Using GFN1-xTB in tblite, we searched for the strain along [010] under uniaxial stress that brings the density of W3MoSe4S4 (Pm) to 8.29 g/cm³, with a tolerance of 0.01 g/cm³. The set of settings we were able to run comprises -1.5, -0.75, 0, +0.75 and +1.5 % and nothing else.

We began at 0 % and obtained 8.39 g/cm³.

Since stretching a crystal usually lowers its density, and the value found so far was too high, the search shifted to +0.75 %, where the result was 8.34 g/cm³.

A linear estimate from the latest two points places the target at roughly +1.50 %, and the run at the nearest setting, +1.5 %, returned 8.30 g/cm³.

That is close enough to the target of 8.29 g/cm³, and no further runs were needed.